## Finding the share of W replaced by Zr that gives W3Mo (Cmmm) its wanted lattice parameter b

Which share of W replaced by Zr gives W3Mo (Cmmm) a lattice parameter b of 4.476 Å, within 0.003 Å, is the question here, and calculations with EAM in LAMMPS settle it. Only the settings 0, 4.17, 8.33 and 16.67 % enter the calculations, so the answer must come from among them.

The search starts at 8.33 %, where the result is 4.505 Å.

This is too high, and a single run does not show which way to go, so a second run follows at 0 %. It gives 4.474 Å. With this result inside the tolerance, the search concludes.